Finding the share of Cd replaced by Zn at which CdSe (wurtzite) reaches a target lattice parameter c

To locate the share of Cd replaced by Zn at which CdSe (wurtzite) attains a lattice parameter c of 6.798 Å within 0.020 Å, we performed PBEsol calculations in VASP at several settings. The setup permits computations at 0, 25, 50, 75 and 100 %, and no further settings are included in the series.

A first calculation at 75 % gives a value of 6.676 Å.
This value is too low, and since a single run does not show which way to go, a second run is made at 100 %. It gives 6.539 Å.
A linear estimate based on the two latest runs puts the target near 53 %. Running at 50 %, the nearest available setting, we obtain 6.786 Å.
Since this falls inside the tolerance, the search ends, after three runs in total.